For MgSn5O6 (P4mm), the biaxial strain in the (001) plane giving a band gap of 0.794 eV within 0.020 eV is located by calculations with SCAN in VASP. Structural relaxation preceded these calculations and was carried out with r2SCAN+D3(BJ). Runs can be performed at 0, +0.75, +1.5 and +2.25 %, and at no other setting.

A first calculation at +0.75 % gives 0.679 eV. This is below the target, and a single run does not show which way to go, so a second run is made at 0 %. It gives 0.562 eV.

A linear estimate based on the last two runs points to about +1.49 %, and the nearest available setting, +1.5 %, yields 0.796 eV. This meets the target within the tolerance. In total, three runs were needed.